The search covers 12 crystals of three elements. For each candidate, VASP calculates the minimum direct gap with HSE06. The target is 0.87 eV, with a tolerance of 0.20 eV. The crystal structures were relaxed beforehand with PBE.

For all candidates, the mean atomic mass is known in advance. It is listed in the following table.

| candidate | structure | mean atomic mass (u) |
|---|---|---|
| YAl3N4 | Pm-3m | 28.2 |
| ScInO3 | P6_3/mmc | 41.6 |
| Al4As3P | P3m1 | 45.5 |
| ZnCdTe2 | P-4m2 | 108.2 |
| Al4InP5 | R3m | 37.8 |
| Si3GeO8 | Immm | 23.7 |
| Ge2SnTe3 | Cm | 107.8 |
| HfSi2Ge3 | P3m1 | 75.4 |
| ZrHfO4 | Cmmm | 55.6 |
| Ga5As2P3 | I-4m2 | 59.1 |
| ScCuTe2 | P3m1 | 90.9 |
| Zr3TiS8 | Amm2 | 48.2 |

Earlier results for crystals of three elements show that those with a higher mean atomic mass mostly have a smaller minimum direct gap. This guides the choice of candidates.

The first candidate is YAl3N4. Its minimum direct gap comes out as 2.67 eV. The value exceeds the target. A crystal with a higher mean atomic mass is chosen next: Ga5As2P3, at 59.1 u. It gives 1.86 eV. The last two results define a straight line in mean atomic mass. This line meets the target near 96.9 u. ScCuTe2 is nearest to that, at 90.9 u, and gives 1.53 eV. This result is too high. The next candidate therefore has a higher mean atomic mass. It is Ge2SnTe3, with a mean atomic mass of 107.8 u. Its result is 0.73 eV. The target of 0.87 eV is met by this crystal. The search stops after four runs.